The share of Pt replaced by Ir is sought at which the density of Pt (fcc) reaches 21.380 g/cm³, within 0.060 g/cm³. This is answered by calculations with PBE in VASP 6.6.1. Runs are possible only at 0, 25, 50, 75 and 100 %.

At 75 %, a first value of 21.682 g/cm³ is obtained. Too high a value is obtained. One run does not show the direction. A second run is therefore made at 25 %, with 21.056 g/cm³. The target is placed at about 51 % by a straight line through the last two runs. The run at 50 %, the nearest setting, gives 21.363 g/cm³. With this, the tolerance is met after three runs. No further runs are made.